## Matching a wanted density within crystals of the WC type

Which of 11 crystals of the WC type has a density of 9.209 g/cm³, within 0.300 g/cm³? The density is calculated with vdW-DF-C09 in SIESTA, one candidate at a time.

The table below gives the known mean atomic mass of each candidate.

| candidate | mean atomic mass (u) |
|---|---|
| MnCo | 57 |
| TaC | 96 |
| WP | 107 |
| TaP | 106 |
| MnRu | 78 |
| TiTa | 114 |
| RhW | 143 |
| MoC | 54 |
| WC | 98 |
| RuW | 142 |
| NbC | 52 |

The choice follows a trend seen in earlier results for crystals of the WC type. Those with a higher mean atomic mass mostly have a higher density.

The first candidate is RuW. Its density comes out at 16.146 g/cm³. The value exceeds the target. A lower mean atomic mass is called for. MnRu has 78 u and gives 10.750 g/cm³. From the last two results, a linear estimate gives a mean atomic mass of about 60 u. Among the remaining crystals, MnCo is nearest, at 57 u. The calculation gives 9.380 g/cm³. This crystal meets the target of 9.209 g/cm³. No more candidates need testing.